Adjusting strain along [100] under uniaxial stress to reach a set effective electron mass for V2MoO8 (Cmm2)

Objective: an effective electron mass of 0.903 mₑ ± 0.007 mₑ for V2MoO8 (Cmm2), reached by adjusting the strain along [100] under uniaxial stress. Method: PBEsol+U, run in SIESTA 5.4.2. No settings other than -1.5, -0.75, 0, +0.75 and +1.5 % can be run.

A first run at 0 % gives a value of 0.859 mₑ. This is too low, and the direction is not yet known. A second run at +1.5 % gives 0.796 mₑ.

The last two runs, joined by a straight line, point to roughly −1.05 %. Run at −0.75 %: 0.906 mₑ. The search ends here, since the result is close enough to the target. Total: three runs.